Step by step: choosing the biaxial strain in the (110) plane for a wanted strain normal to the plane in W3MoO12 (P4/mmm)

Suppose we need the strain normal to the plane of W3MoO12 (P4/mmm) to be 1.998 %, to within 0.200 %. At which biaxial strain in the (110) plane does that happen? Calculations with r2SCAN in VASP can tell us. Before you choose, check which settings are available. The calculations exist only for -2.4, -1.2, +1.2 and +2.4 %.

Our first try is at +1.2 %, and it gives -0.930 %.
So far the value is too low. Since a crystal that is stretched in a plane usually gets thinner across it, the next setting should lie on the side this points to, so we try -1.2 %. It gives 0.942 %.
Next, we draw a straight line through the last two points. It meets the target near -2.6 %, so we run at -2.4 %, the closest setting, and get 1.897 %.
Since this lies within the tolerance, no further runs are needed.

For reference, here are all the runs from this walkthrough, listed in the order they were carried out.

| strain (%) | normal strain (%) |
|---|---|
| 1.2 | -0.930 |
| -1.2 | 0.942 |
| -2.4 | 1.897 |